The goal is a c-axis Drude plasma energy of 10.48 eV for In (I4/mmm), within 0.01 eV. The setting varied is the pressure. Calculations use AM05 in Elk 10.4.9. The structures used here come from a prior relaxation with PBEsol. Runs are possible only at the following settings: 0, 0.5, 1 and 1.5 GPa.

A first calculation is made at 0 GPa. It returns 10.40 eV. An extreme setting was used first. Its result is too low. This leaves the settings on one side only. The workflow selects 0.5 GPa from them and obtains 10.47 eV. This meets the tolerance. The workflow ends the search.